An effective electron mass of 0.166 mₑ, within 0.010 mₑ, is wanted from one of 9 crystals of space group P3m1. Calculations with LDA in CP2K test the candidates one after another. The geometries come from an earlier relaxation with r2SCAN+D3(BJ).

We already know the band gaps from earlier calculations. They are:

| candidate | band gap (eV) |
|---|---|
| Ga5In3Se6S2 | 0.5 |
| ZrSnSe2S2 | 0.4 |
| Ga4Se3S | 0.8 |
| Ga3InS4 | 1.1 |
| GaIn3Te2S2 | 0.3 |
| GaIn3Se2S2 | 0.5 |
| Ga3InSe4 | 0.4 |
| Al2Ga6TeSe7 | 0.5 |
| Al4Se3S | 1.1 |

Among crystals of space group P3m1, those with a larger band gap mostly have a larger effective electron mass, according to earlier results. The search follows this. The first calculation, for Ga4Se3S, gives an effective electron mass of 0.127 mₑ. That is too low. So we take a crystal with a larger band gap: Ga3InS4, at 1.1 eV. It gives 0.165 mₑ. Ga3InS4 meets the target with 0.165 mₑ, after two runs.